Which of 14 crystals that contain lanthanum has a formation energy of −0.57 eV/atom, within 0.10 eV/atom? The formation energy is calculated with LDA in GPAW, one candidate at a time.

Before starting, look at the mean nearest-neighbour distance of the candidates, which earlier calculations provide:

```
candidate   structure  mean nearest-neighbour distance (Å)
LaSc3P4         Pm-3m                                 2.71
LaB3C3            R3m                                 1.67
La2YAlO6          R-3                                 2.03
LaGe2          P6/mmm                                 2.76
LaYN2          P4/mmm                                 2.51
KLaO2            R-3m                                 2.52
LiLaGa3         I-4m2                                 2.65
La2BrNF2        P-6m2                                 2.49
Ba2LaSbS6       Fm-3m                                 2.69
SrLaGe4        P6/mmm                                 2.78
SrLaTiAlO6      F-43m                                 2.04
LaLuAl2O6         R32                                 1.96
La2YNbO7         Ama2                                 2.09
La2GaAg4Pb       R-3m                                 2.90
```

In earlier results for crystals that contain lanthanum, crystals with a larger mean nearest-neighbour distance mostly show a higher formation energy. That is the rule used here to select candidates.

1. The search begins with SrLaTiAlO6, whose formation energy is −3.61 eV/atom.
2. Since the result is too low, we pick a crystal with a larger mean nearest-neighbour distance, namely La2GaAg4Pb (2.90 Å), and get −0.32 eV/atom.
3. From a linear estimate based on the last two results, the target lies near a mean nearest-neighbour distance of 2.83 Å. We take SrLaGe4 (2.78 Å) and get −0.59 eV/atom.

That is within the tolerance, so this crystal is the answer, found after three runs.